## Picking a crystal by its electron affinity from among films with (11-20) faces

My aim was a crystal with an electron affinity of 4.245 eV, within 0.080 eV, chosen from 12 films with (11-20) faces. I calculated each candidate's electron affinity in turn with PBEsol in Quantum ESPRESSO 7.5. For each candidate, the band gap is known from earlier calculations. Here are the values.

\begin{tabular}{lrrr}
\hline
candidate & crystal structure & film & band gap (eV) \\
\hline
Al2Ga3P4N(11-20) & R3m & 3.7 Å & 2.26 \\
ZnCdO2(11-20) & P3m1 & 6.8 Å & 0.91 \\
MgGeSe3(11-20) & R3c & 13.2 Å & 0.55 \\
CaMgS2(11-20) & R-3m & 5.7 Å & 1.48 \\
Ga2AsN(11-20) & P3m1 & 7.1 Å & 0.60 \\
LiScS2(11-20) & P-6m2 & 4.3 Å & 1.99 \\
AlGaB2N4(11-20) & P3m1 & 7.2 Å & 2.19 \\
MgGaInO4(11-20) & R3m & 5.0 Å & 1.63 \\
GaAlN2(11-20) & R3m & 4.7 Å & 1.40 \\
GeSnTeS(11-20) & R3m & 6.2 Å & 0.34 \\
ZnCdTe2(11-20) & P3m1 & 4.4 Å & 2.46 \\
MgPbSeS(11-20) & R3m & 8.0 Å & 1.74 \\
\hline
\end{tabular}

Among films with (11-20) faces, earlier results suggest that a larger band gap mostly goes with a smaller electron affinity. That gave me a way to choose.

The search opens with Al2Ga3P4N(11-20), whose electron affinity turns out to be 3.649 eV.

Falling short of the target, I turned to a crystal with a smaller band gap, MgGaInO4(11-20) at 1.63 eV. It gives 4.206 eV.

With this, the search is over: this crystal is the one I was after.